ZrHf2TiS8 (P-42m) and the pressure needed for a target density

At which pressure does the density of ZrHf2TiS8 (P-42m) reach 5.837 g/cm³, within 0.020 g/cm³? Calculations with LDA in VASP answer this. Only the settings 0, 2.5, 5, 7.5 and 10 GPa are available for calculation.

At 0 GPa, the calculation returns 5.505 g/cm³. The value so far is too low. Since pressure raises the density, the next run moves to 2.5 GPa, which gives 5.622 g/cm³. A linear estimate from the last two results points to about 7.1 GPa. We run the closest setting, 7.5 GPa, and get 5.836 g/cm³. This one is within the tolerance, and the search finishes.